**Log: in-plane stress of W4SeS7 (R3m) as a function of biaxial strain in the (0001) plane**

Goal: an in-plane stress of 2.972 GPa for W4SeS7 (R3m), within 0.300 GPa, by tuning the biaxial strain in the (0001) plane. Calculations: LDA in VASP. Runs are possible at -1, -0.5, +0.5 and +1 % and at no other setting.

At -1 % the result is -3.118 GPa.

The current value is too low, and more stretching needs more tensile stress. That points me to +0.5 %, which came out at 1.484 GPa.

Drawing a straight line through the last two points puts the target near +0.99 %. At +1 %, the nearest available, the result is 2.917 GPa.

That matches 2.972 GPa within tolerance. Done.